The goal is a formation energy of −0.58 eV/atom, within 0.02 eV/atom. There are 11 crystals that contain aluminium to choose from, and each is calculated with PBE in VASP only when needed. From earlier calculations, the volume per atom is already known for each candidate:

| candidate | structure | volume per atom (Å³) |
|---|---|---|
| Al3In3SbAs2P3 | Pm | 25.7 |
| AlGaIn3P5 | Cm | 24.0 |
| ZnAl3FeNi3 | P4mm | 12.0 |
| AlGa2N3 | Imm2 | 11.4 |
| Al4Ni3Rh | Im-3m | 12.6 |
| Al3Ga2As3N2 | Cm | 17.5 |
| TiAl2Rh | R-3m | 15.6 |
| YSc2AlN4 | P2/m | 11.7 |
| AlP | WC type | 16.9 |
| Al4B3P7 | Cm | 16.5 |
| Al2CoPd4 | Pnma | 14.3 |

Earlier results for crystals that contain aluminium show that those with a larger volume per atom mostly have a higher formation energy, and this guides the choice. The search begins with Al4Ni3Rh, whose formation energy is −0.74 eV/atom. Too low. A larger volume per atom is needed, so Al2CoPd4 (14.3 Å³) is next, giving −0.59 eV/atom. This crystal matches the target of −0.58 eV/atom within the tolerance, so it is the one we were looking for.